For Ba2FePbO6 (Fm-3m), the pressure is changed until the mean nearest-neighbour distance comes to 2.1076 Å, within 0.0030 Å. Method: PBEsol+U. Program: VASP 6.6.1. Runs are available only at 0, 3, 6, 9 and 12 GPa.

The search starts at 0 GPa. The result is 2.1513 Å.

The value so far is too high. Since pressure usually brings the atoms closer together, the next setting is 3 GPa. It gives 2.1360 Å.

A straight line through the last two runs reaches the target at about 8.6 GPa. The nearest setting available is 9 GPa. It gives 2.1091 Å.

This is within the tolerance. The search ends.